**Search for a given bulk modulus among crystals that contain lithium**

The question was which of 8 crystals that contain lithium had a bulk modulus of 34.9 GPa, within 0.8 GPa. The bulk modulus was calculated for one candidate at a time with PW91 in VASP. Values of volume per atom from earlier calculations were available for all candidates and are given below.

| candidate | structure | volume per atom (Å³) |
|---|---|---|
| Li3Cd | Fm-3m | 18.381 |
| Li3Zn | Fm-3m | 16.464 |
| Li3Au | Fm-3m | 15.692 |
| Li3Ag | Fm-3m | 16.889 |
| Na3LiBr4 | P-43m | 33.287 |
| Na3LiI4 | P-43m | 42.504 |
| LiBi | P4/mmm | 24.199 |
| Li3AuO | Pm-3m | 12.491 |

The search was guided by a trend seen earlier for crystals that contain lithium: where the volume per atom was larger, the bulk modulus was mostly lower.

Li3AuO was calculated first. Its bulk modulus was 52.4 GPa.

A candidate with a larger volume per atom was needed because the result was too high. LiBi, with 24.199 Å³, gave 35.4 GPa.

This was the crystal sought, and the search ended after two runs.